**Finding the strain along [0001] under uniaxial stress that gives Li2TiWO6 (R3) the required volume per atom**

To find the strain along [0001] under uniaxial stress that gives Li2TiWO6 (R3) a volume per atom of 10.30 Å³ (within 0.01 Å³), we ran a series of PBE calculations in VASP 6.6.1. For this question, the choice is limited to -2.25, -1.5, -0.75 and 0 %, since those are the only settings at which runs are possible.

A first calculation at 0 % returns 10.34 Å³.

The current value is too high, and stretching a crystal usually gives it more volume. This points to −0.75 % as the next setting. The run gives 10.30 Å³.

This falls inside the tolerance, so no further runs are needed. In total the search took two runs.